**Searching crystals that contain arsenic for a target density**

Goal: among 9 crystals that contain arsenic, one with a density of 5.01 g/cm³, within 0.20 g/cm³. The density is calculated per candidate with PBEsol+SOC in VASP 6.6.1. Each candidate's mean atomic mass is already available. The table lists it.

| candidate | mean atomic mass (u) |
|---|---|
| AlAs (zinc blende) | 50.95 |
| Mo2AsN (P-6m2) | 70.21 |
| WAs2 (P6_3/mmc) | 111.23 |
| Mo2SbAs (P-6m2) | 97.15 |
| Ga3AlAs4 (P-43m) | 66.98 |
| Mo2AsP (P-6m2) | 74.45 |
| Mg4As2S (P-6m2) | 39.87 |
| Al2SbAs (P-4m2) | 62.66 |
| InAs (zinc blende) | 94.87 |

Within crystals that contain arsenic, earlier results show that the density is mostly higher when the mean atomic mass is higher. Candidates are chosen with this in mind. The search begins with Mo2AsN, which gives 9.24 g/cm³. This is too high, so the next candidate has a lower mean atomic mass: AlAs, with 50.95 u. It gives 3.69 g/cm³. A straight line through the last two results puts the target at a mean atomic mass of about 55.53 u. Of those left, Al2SbAs comes nearest (62.66 u), and it gives 4.00 g/cm³. The value is too low. Ga3AlAs4, with a higher mean atomic mass of 66.98 u, comes next and gives 4.89 g/cm³. With this result the target of 5.01 g/cm³ is met, and the search among the crystals is complete.